Which of 12 crystals of three elements has a mean nearest-neighbour distance of 2.1051 Å, to within 0.0300 Å? Candidates are calculated one after another with PBEsol in the unnamed code. The mean atomic mass of each candidate is already known and is listed below.

| candidate | mean atomic mass (u) |
|---|---|
| Hg3SnS4 (Cmmm) | 106.09 |
| SrAg2Si2 (I4/mmm) | 71.91 |
| Ba2SnAs2 (Cmc2_1) | 108.64 |
| MnNiGe (P6_3/mmc) | 62.09 |
| GeSbCl (P3m1) | 76.61 |
| In2Ag9Bi (P2/m) | 117.45 |
| Y5In3O12 (P1) | 49.05 |
| ZrV3N4 (Pm-3m) | 37.51 |
| TiCuW (P4/nmm) | 98.42 |
| LaPd2As2 (I4/mmm) | 100.32 |
| Zr3Al4C6 (R-3m) | 34.90 |
| Zr4Si7Ge (Cm) | 52.84 |

The search is guided by earlier results for crystals of three elements: in these, a higher mean atomic mass is mostly accompanied by a larger mean nearest-neighbour distance.

For the first candidate, SrAg2Si2, the calculation yields 2.6294 Å.

That is too high, so the next candidate has a lower mean atomic mass: Zr3Al4C6, at 34.90 u. It gives 2.1225 Å.

This is close enough to the target of 2.1051 Å, and the search concludes with this crystal after two runs.